**Picking one of the films with (10-10) faces by its maximum atomic spin moment**

We go through 10 films with (10-10) faces one at a time, computing the maximum atomic spin moment with PBE in VASP 6.6.1, until one lands within 0.07 μB of 3.67 μB.

The mean nearest-neighbour distances of the candidates come from earlier calculations and are listed below.

| candidate | crystal structure | film | mean nearest-neighbour distance (Å) |
|---|---|---|---|
| CrSb(10-10) | – | 10 Å, Sb at the surface | 2.727 |
| FePd(10-10) | R-3m | 6.3 Å | 2.528 |
| Ni3Pt(10-10) | – | 9 Å, Pt at the surface | 2.471 |
| Hf2CrN3(10-10) | P-3m1 | 8.2 Å | 2.053 |
| CrTe(10-10) | NiAs type | 14.3 Å | 2.837 |
| MnBi(10-10) | NiAs type | 7.5 Å | 2.792 |
| Co2Rh(10-10) | CdI2 type | 11.3 Å | 2.450 |
| Co2Pd(10-10) | P6_3/mmc | 14.5 Å | 2.437 |
| FeTe(10-10) | NiAs type | 7.1 Å | 2.543 |
| Co(10-10) | P6_3/mmc | 4.3 Å | 2.404 |

Earlier results for films with (10-10) faces show that those with a larger mean nearest-neighbour distance mostly have a larger maximum atomic spin moment. This guides the choice of candidates.

Ni3Pt(10-10) goes first, with a maximum atomic spin moment of 0.73 μB. The result lies below the target. Next is CrTe(10-10), whose mean nearest-neighbour distance is larger (2.837 Å), and it yields 3.71 μB. That settles it. This crystal is the one sought, found after two runs.